Lattice parameter c of Pb3Te2Se (P-3m1) as a function of pressure

For Pb3Te2Se (P-3m1), the lattice parameter c is to be brought to 11.007 Å, within 0.010 Å, by choice of pressure. Each run is a calculation with PBE in VASP. The set of settings for which results can be obtained is limited to 0, 1, 2 and 3 GPa.

First run: 0 GPa, result 11.173 Å.

With the value too high, the next setting is chosen on the side indicated by physics: pressure usually shortens the lattice parameters. This gives 2 GPa, with the result 11.006 Å.

The deviation from the target 11.007 Å is within the tolerance. The search ends here.